The question here is at which biaxial strain in the (10-10) plane the strain normal to the plane of MoP (WC type) reaches −1.45 %, within 0.20 %. I answer it with calculations using vdW-DF-cx in Quantum ESPRESSO 7.5. Runs are possible only at the following settings: -2, -1, +1 and +2 %.

The run at −1 % comes out at 0.83 %. So far the result is too high. It is known that a crystal that is stretched in a plane usually gets thinner across it. That points to +2 % as the next setting, and it gives −1.56 %. That is close enough to the target of −1.45 %, and the search stops after two runs. By interpolation, the value would be exactly −1.45 % near +1.86 %.